**Setting the biaxial strain in the (0001) plane for a target strain normal to the plane in CaZnCdSb2 (P3m1)**

Which biaxial strain in the (0001) plane brings the strain normal to the plane of CaZnCdSb2 (P3m1) to 0.83 %, give or take 0.20 %? Runs with PBEsol in CP2K 2026.2 settle it. The available runs cover -2, -1, +1 and +2 % and nothing in between.

The first run, at −2 %, gives 1.63 %. The value so far is too high. Since a crystal that is stretched in a plane usually gets thinner across it, the next setting to try is −1 %, which gives 0.82 %. This result falls inside the tolerance, and the search stops here.